Calculations with TASK in VASP 6.6.1 were used to find the pressure at which CO2 (P4_2/mnm) has a minimum direct gap of 9.59 eV, within 0.02 eV. Structural relaxation was carried out earlier with a separate method, HSE06+D3. Runs can be performed at 0, 0.5, 1, 1.5 and 2 GPa, and at no other setting.

The initial run at 0 GPa resulted in 9.68 eV. Starting at the limit of the range, the first run gave too high a value. The remaining settings all lie on one side of it. Of these, 0.5 GPa comes next. Its run gives 9.58 eV.

This meets the tolerance. In total, the search required two runs. Between the runs, the value of 9.59 eV would be reached at roughly 0.450 GPa.